# Finding the biaxial strain in the (001) plane for a target phonon-limited resistivity at 300 K in Ca (fcc)

For Ca (fcc), the phonon-limited resistivity at 300 K depends on the biaxial strain in the (001) plane. This search finds the biaxial strain in the (001) plane that gives a phonon-limited resistivity at 300 K of 7.65 μΩ cm, within 0.09 μΩ cm. The calculations are done with r2SCAN in the unnamed plane-wave code. Runs are possible only at the following settings: -4.5, -3, -1.5 and 0 %.

The first run is at 0 %. It gives 5.87 μΩ cm. An extreme setting was used first. Its result is too low. This leaves the settings on one side only. The workflow selects −3 % from them and obtains 6.80 μΩ cm. The last two results define a straight line. This line meets the target at about −5.7 %. The next run uses the nearest setting, −4.5 %, and gives 7.64 μΩ cm. The target of 7.65 μΩ cm is reached within the tolerance. The search stops after three runs.